Using PBEsol in VASP, we look for the biaxial strain in the (010) plane at which the minimum direct gap of Sr2HfTiO6 (Amm2) equals 2.898 eV to within 0.010 eV. Keep in mind that calculations are available only at -2.4, -1.6, -0.8 and 0 %, so the answer has to be one of these settings.

Starting at 0 %, we find 2.954 eV.

Result of the first run, at an extreme setting: too high. Settings on one side are therefore excluded, and −1.6 % is run next. It gives 2.864 eV.

A linear estimate from the last two points puts the target near −1.00 %. We take the closest setting, −0.8 %, and obtain 2.935 eV.

We have run out of settings. The results for −1.6 % and −0.8 %, two neighbours in the list, bracket the target of 2.898 eV, but each misses it by more than the tolerance allows. The nearer one is −1.6 % with 2.864 eV. Linear interpolation between the two suggests a value of about −1.22 % would hit the target.

The table below lists all runs described above, in the order in which they were made.

| strain (%) | minimum direct gap (eV) |
|---|---|
| 0 | 2.954 |
| −1.6 | 2.864 |
| −0.8 | 2.935 |